# Searching crystals with the wurtzite structure for a target band gap

We look for a band gap of 2.13 eV, within 0.10 eV, among 9 crystals with the wurtzite structure. Each candidate is calculated in turn with WC in GPAW 26.7.0. Structural relaxation was done first, with PBE, and the calculations here were run on the resulting structures. Below, the candidates are listed with their known mean atomic masses.

\begin{tabular}{lr}
\hline
candidate & mean atomic mass (u) \\
\hline
AlP & 29 \\
GaN & 42 \\
HgSe & 140 \\
ZnS & 49 \\
CdTe & 120 \\
BN & 12 \\
ZnSe & 72 \\
ZnO & 41 \\
AlN & 20 \\
\hline
\end{tabular}

In previous results for crystals with the wurtzite structure, the band gap is mostly smaller when the mean atomic mass is higher. That trend guides which candidate to try. The search begins with ZnO, whose band gap is 0.62 eV. Below the target. Next is AlN, with a mean atomic mass of 20 u, which is lower. The calculation gives 3.95 eV. Through the last two results a straight line suggests a mean atomic mass near 31 u. AlP, at 29 u, is the nearest of the remaining candidates and gives 1.85 eV. The runs are finished, with no crystal reaching the target. The search rule and the results collected so far suggest a mean atomic mass between 20 u and 29 u. Among the candidates not yet tried, none falls between these two values. The best result came from AlP, at 1.85 eV.